This part looks for the pressure that gives LiAlO2 (R-3m) a band gap of 6.362 eV, within 0.040 eV. All runs use PBE in VASP 6.6.1. We can only run the calculation at 0, 3, 6 and 12 GPa.

The starting point is 0 GPa, with a result of 6.176 eV. A first run at the outermost setting gave a value that was too low. The only way to go from there is toward the other end, so we tried 3 GPa next and got 6.378 eV. With that, the result is within the tolerance and the search is done. Between the runs, an interpolation puts exactly 6.362 eV at roughly 2.76 GPa.